The question is at which thickness of a film with (001) faces the electron affinity of BaO (rock salt) equals 0.997 eV, to within 0.005 eV. It is answered by HSE06@PBE calculations carried out in GPAW. Prior to these calculations, all structures were relaxed with r2SCAN. Runs are available only at the following settings: 5.5, 8.2, 11 and 13.7 Å.

The initial calculation at 11 Å yields 0.927 eV.

This is below the target. One run does not show in which direction to move, so a second run is made at 13.7 Å. It gives 0.921 eV.

The last step went in the wrong direction. The next run is at 8.2 Å, on the other side, and gives 0.996 eV.

At 8.2 Å, with 0.996 eV, the condition is fulfilled, and the search ends after three runs.